Searching among crystals that contain zinc for a chosen formation energy

Calculations with MACE-MPA-0+D3(BJ) in MACE 0.3.16, made one candidate at a time, are used to find which of 13 crystals that contain zinc reaches a formation energy of -0.72 eV/atom, within 0.09 eV/atom. The table that follows sets out the mean nearest-neighbour distance for each candidate, taken from earlier calculations.

| candidate | mean nearest-neighbour distance (Å) |
|---|---|
| ZrZnAl2N4 (Pm) | 1.93 |
| Mg3Zn2CdTe6 (P3m1) | 2.73 |
| InGaZnO4 (Imma) | 2.04 |
| TiZn2GeO6 (R3) | 1.91 |
| La2ZnO4 (I4/mmm) | 2.14 |
| Zn4CdSe5 (I-4m2) | 2.48 |
| Zn2AlGa2InO8 (C2/m) | 1.98 |
| MgZnCd2Te4 (P3m1) | 2.75 |
| Zn5HgS6 (Pm) | 2.34 |
| ZnSn3O4 (I4mm) | 2.09 |
| Zn5CdS6 (P3m1) | 2.34 |
| Sc3Zn2GaO8 (R-3m) | 2.03 |
| ZnSnO3 (R-3) | 2.05 |

Earlier results for crystals that contain zinc show that those with a larger mean nearest-neighbour distance mostly have a higher formation energy as well, which helps to guide the choice.

The first candidate is Zn2AlGa2InO8, with a formation energy of -2.10 eV/atom.

That is too low, so the next candidate should have a larger mean nearest-neighbour distance: Zn4CdSe5, with 2.48 Å. It gives -0.66 eV/atom.

The search ends with Zn4CdSe5, which gives -0.66 eV/atom and so meets the target, after two runs.